Among 14 crystals of space group P-4m2, the search looks for one whose Young's modulus comes to 141.31 GPa, give or take 9.00 GPa, calculating candidates one by one with PET-OMat-S in UPET. For every candidate, the volume per atom is known from previous calculations, as the following table shows.

| candidate | volume per atom (Å³) |
|---|---|
| Fe3Co3Pb2C2 | 11.889 |
| Ca2SnPb3Sb2 | 29.351 |
| HfNbO4 | 11.123 |
| Al2SbP | 25.189 |
| CdSnN2 | 16.063 |
| GaAlN2 | 11.190 |
| Li12CrMoN8 | 9.569 |
| Sc2Fe3Ru3C2 | 12.501 |
| ZnBeS2 | 17.195 |
| InAlN2 | 13.117 |
| TiSiC2 | 11.960 |
| HfGe2Sn | 29.716 |
| BeCuS2 | 15.962 |
| V3Ga2Fe3N2 | 11.525 |

Past results for crystals of space group P-4m2 suggest that a larger volume per atom mostly comes with a lower Young's modulus. The search leans on that tendency when picking candidates. For Al2SbP, the first crystal tried, the result is 88.78 GPa. Since the value is below the target, the search moves to a crystal with a smaller volume per atom, namely ZnBeS2 (17.195 Å³), which gives 114.61 GPa. That is too low, so the next candidate should have a smaller volume per atom: CdSnN2, with 16.063 Å³. It gives 133.64 GPa. That falls inside the tolerance, so this is the crystal the search set out to find.